The question was which of 8 gallium-doped crystals had a substitution energy of 0.695 eV, within 0.040 eV. The substitution energy was calculated for one candidate at a time with HSE06 in the unnamed code.

Earlier calculations had given the change in volume per atom for each candidate, listed in the table below.

```
candidate	crystal structure	defect	change in volume (%)
Nb5Si3	P6_3/mcm	Ga-doped, cell of 32 atoms	0.544
ZnGeO3	R3c	Ga-doped, cell of 40 atoms	2.023
HfSi2	Cmcm	Ga-doped, cell of 30 atoms	0.432
ScPd6Sb	P4/mmm	Ga-doped, cell of 32 atoms	-0.960
AlCo2Si2	P-3m1	Ga-doped, cell of 45 atoms	0.638
ZrSiO4	I4_1/amd	Ga-doped, cell of 36 atoms	1.993
AlAgTe2	I-42d	Ga-doped, cell of 32 atoms	0.030
RhSn2	I4/mcm	Ga-doped, cell of 24 atoms	-1.141
```

In earlier results for gallium-doped crystals, those with a larger change in volume per atom tended to have a higher substitution energy. Candidates were chosen with this in mind.

1. First, Ga-doped AlAgTe2 was taken, giving a substitution energy of 0.394 eV.
2. Too low. The search moved to a larger change in volume per atom and chose Ga-doped Nb5Si3, at 0.544 %, which gave 0.715 eV.

The search ended here, since this was the crystal that had been sought.